# Determination of the pressure at which Sr2HfTiO6 (P4/mmm) attains a specified lattice parameter c

This entry documents a search for the pressure at which Sr2HfTiO6 (P4/mmm) attains a lattice parameter c of 8.0206 Å (tolerance 0.0050 Å), using optB88-vdW in SIESTA 5.4.2. The search is restricted to the computed settings, namely 0, 1.5, 3, 4.5 and 6 GPa.

A first calculation at 0 GPa gives 8.0336 Å. As pressure usually shortens the lattice parameters, and the value obtained so far was too high, the search continued with 3 GPa. The result was 7.9890 Å. On a straight line through the last two results, the target lies at approximately 0.9 GPa. At 1.5 GPa, the closest available setting, the value is 8.0110 Å. For this entry no available setting is accepted. The target, 8.0206 Å, falls between the results at 0 GPa and 1.5 GPa, two neighbouring settings, and neither is within the tolerance. The closest value, 8.0110 Å, comes from 1.5 GPa. On a straight line between the two results the target corresponds to about 0.9 GPa.